To find the pressure that brings the density of Sr2TiPbO6 (P4/mmm) to 6.824 g/cm³ within 0.010 g/cm³, a series of PBEsol calculations was run in GPAW. Calculations are, however, available only at 0, 2.5, 5 and 7.5 GPa, so the answer must be drawn from these settings alone.

A first calculation at 0 GPa produces 6.535 g/cm³. 2.5 GPa is the setting taken next. The reasoning is straightforward: the value is at present too low, and pressure raises the density. At 2.5 GPa the calculation gives 6.638 g/cm³.

A straight line through the last two runs reaches the target at about 7.0 GPa. The nearest available setting is 7.5 GPa, which gives 6.828 g/cm³. This agrees with the target of 6.824 g/cm³ to within the tolerance, and the search ends after three runs.